Which of these 11 crystals that contain selenium reaches an effective hole mass of 0.22 mₑ? A miss of up to 0.03 mₑ is allowed. We compute the effective hole mass of one candidate after another, using LDA in GPAW. The calculations used structures already relaxed with a different method, r2SCAN+D3(BJ). Earlier calculations give the minimum direct gap of each candidate. They are listed below.

| candidate | minimum direct gap (eV) |
|---|---|
| Hf3SeS5 (R3) | 1.31 |
| PtSn2Se5S (Cm) | 0.98 |
| Mg2In2Te2Se3 (P-3m1) | 1.13 |
| Mo2Se3S (P3m1) | 1.11 |
| MoSeS (P6_3mc) | 1.51 |
| GaIn3Se3S (Pm) | 0.35 |
| In4Se3S (C2/m) | 0.33 |
| Ga2SeS (C2/m) | 0.99 |
| Ga6Se5S (Cm) | 0.85 |
| Mo4Se5S3 (Cm) | 1.39 |
| W2MoSe2S4 (Cm) | 1.32 |

In crystals that contain selenium, minimum direct gap and effective hole mass mostly move together. Those with a larger minimum direct gap tend to have a larger effective hole mass. We choose with this in mind.

1. We begin with Mo2Se3S. It gives 0.93 mₑ.
2. Too high. The next candidate should have a smaller minimum direct gap. We take In4Se3S (0.33 eV), which gives 0.12 mₑ.
3. Drawing a straight line through the last two results suggests a minimum direct gap of about 0.43 eV. Next is GaIn3Se3S, which comes nearest with 0.35 eV. It returns 0.14 mₑ.
4. The result is below the target. We move to Ga6Se5S, with a larger minimum direct gap of 0.85 eV. Its result is 0.24 mₑ.

This is the crystal we were looking for.